It is to be found which of 13 crystals that contain gallium reaches a density of states near the Fermi level of 0.09 states/eV per atom to within 0.01 states/eV per atom. For this, r2SCAN calculations in GPAW are run on one candidate at a time. Prior to these calculations, all structures were relaxed with rev-vdW-DF2.

The table below lists the known mean atomic mass of each candidate.

\begin{tabular}{lrr}
\hline
candidate & structure & mean atomic mass (u) \\
\hline
GaInSbCl & P3m1 & 85.4 \\
Ga2Ge2Se5 & P-3m1 & 75.5 \\
Ga2Pb2S5 & P-3m1 & 79.3 \\
Ga2Sn2S5 & P-3m1 & 59.7 \\
Ga2SbI & P-6m2 & 97.0 \\
GaBSb2 & P-6m2 & 81.0 \\
Ga2SbCl & P-6m2 & 74.2 \\
Ga2BSbN4 & P-6m2 & 41.0 \\
Ga2Ge2Te5 & P-3m1 & 102.5 \\
GaTe & rock salt & 98.7 \\
Ga2Ge2S5 & P-3m1 & 49.4 \\
GaTe & zinc blende & 98.7 \\
GaInGe2Te5 & P3m1 & 107.5 \\
\hline
\end{tabular}

For crystals that contain gallium, it is known from earlier results that a higher mean atomic mass mostly goes with a higher density of states near the Fermi level. Candidates are chosen with this in mind.

A first calculation was made for GaBSb2, giving 0.42 states/eV per atom. That is too high, so the next candidate should have a lower mean atomic mass: Ga2Ge2S5, with a mean atomic mass of 49.4 u. It gives 0.08 states/eV per atom. The target of 0.09 states/eV per atom is met by this crystal, so the search is ended here.